NaSnN (P6_3mc) and the thickness of a film with (11-20) faces needed for a target ionisation energy

At which thickness of a film with (11-20) faces does the ionisation energy of NaSnN (P6_3mc) reach 3.55 eV, within 0.01 eV? Calculations with r2SCAN in VASP 6.6.1 answer this. A prior relaxation with PBEsol fixes the crystal structures used here. Each candidate setting must come from this list: 5, 6.6, 8.3 and 10 Å.

We start at 6.6 Å and obtain 3.51 eV. We are below the target but cannot yet tell which way to move, so the next run uses 8.3 Å and returns 3.55 eV. This result lies close enough to the target of 3.55 eV, and the search ends after two runs.